### Searching boron-doped crystals for a target maximum gap near the Fermi level

Among 12 boron-doped crystals, one with a maximum gap near the Fermi level within 0.1 eV of 4.5 eV is sought. Calculations with PBEsol in GPAW are run for one candidate at a time.

From earlier calculations, the candidates have the following values of the distance to the site's neighbours.

| candidate | crystal structure | defect | mean distance to neighbours (Å) |
|---|---|---|---|
| Zn2SiGeP4 | I-4 | B-doped, cell of 32 atoms | 2.0169 |
| Si3Ge7 | R3m | B-doped, cell of 30 atoms | 2.1354 |
| HfSiO4 | F-43m | B-doped, cell of 24 atoms | 1.4611 |
| BeGeP2 | I-42d | B-doped, cell of 32 atoms | 2.0021 |
| C | diamond | B-doped, cell of 54 atoms | 1.5793 |
| Si3GeC4 | P3m1 | B-doped, cell of 32 atoms | 1.9579 |
| Si7Ge6C | R3 | B-doped, cell of 28 atoms | 2.0973 |
| Si7Ge | Cm | B-doped, cell of 32 atoms | 2.0544 |
| ZnAlGaS4 | I-4 | B-doped, cell of 35 atoms | 1.9587 |
| SiGe | zinc blende | B-doped, cell of 32 atoms | 2.1222 |
| TiSi4C5 | Cm | B-doped, cell of 30 atoms | 1.7337 |
| SiSn | zinc blende | B-doped, cell of 32 atoms | 2.0838 |

Earlier results for boron-doped crystals show that those with a larger distance to the site's neighbours mostly have a smaller maximum gap near the Fermi level. This guides the choice of candidates.

First in line is B-doped C, with a maximum gap near the Fermi level of 3.8 eV. Too low. The search turns to B-doped HfSiO4, whose distance to the site's neighbours of 1.4611 Å is smaller, and finds 4.5 eV. That makes it the crystal sought, and the search stops after two runs.